**Selection from crystals with the spinel structure on the basis of band gap**

Which of 10 crystals with the spinel structure has a band gap of 1.80 eV, within 0.08 eV? Candidates are calculated one by one, using HSE06 in VASP. All structures were first relaxed at the PBEsol level.

Known values of mean atomic mass for the candidates are as follows.

```json
[
  {"candidate": "Al2CdS4", "mean atomic mass (u)": 42},
  {"candidate": "Cr2CdS4", "mean atomic mass (u)": 49},
  {"candidate": "ZnIn2S4", "mean atomic mass (u)": 60},
  {"candidate": "Ga2CdS4", "mean atomic mass (u)": 54},
  {"candidate": "Y2CdS4", "mean atomic mass (u)": 60},
  {"candidate": "MgAl2S4", "mean atomic mass (u)": 30},
  {"candidate": "MgGa2O4", "mean atomic mass (u)": 33},
  {"candidate": "ZnCr2S4", "mean atomic mass (u)": 43},
  {"candidate": "Cr2CuSe4", "mean atomic mass (u)": 69},
  {"candidate": "In2CdS4", "mean atomic mass (u)": 67}
]
```

The selection draws on earlier results for crystals with the spinel structure, in which a higher mean atomic mass has mostly been accompanied by a smaller band gap.

First candidate: Cr2CuSe4, giving a band gap of 0.00 eV. This is below the target, so a crystal with a lower mean atomic mass was chosen next: Cr2CdS4, whose mean atomic mass is 49 u. It gives 1.84 eV. This crystal meets the requirement, and no further candidates need checking.